**Which pressure gives Pb (fcc) the linear thermal expansion coefficient at 300 K we want?**

At which pressure does the linear thermal expansion coefficient at 300 K of Pb (fcc) reach 16 ×10⁻⁶/K, within 1 ×10⁻⁶/K? I answer this with PBEsol calculations in Quantum ESPRESSO. Keep in mind that the calculations cover just 0, 1, 2 and 4 GPa. Values in between were not computed.

Starting at 2 GPa, I obtain 19 ×10⁻⁶/K.

The value is above the target. With a single run I cannot tell the direction, so I try 0 GPa next and get 23 ×10⁻⁶/K.

A straight line through the last two runs reaches the target at about 3.5 GPa. The nearest setting available is 4 GPa, and it gives 16 ×10⁻⁶/K.

That is close enough to 16 ×10⁻⁶/K, and the search ends.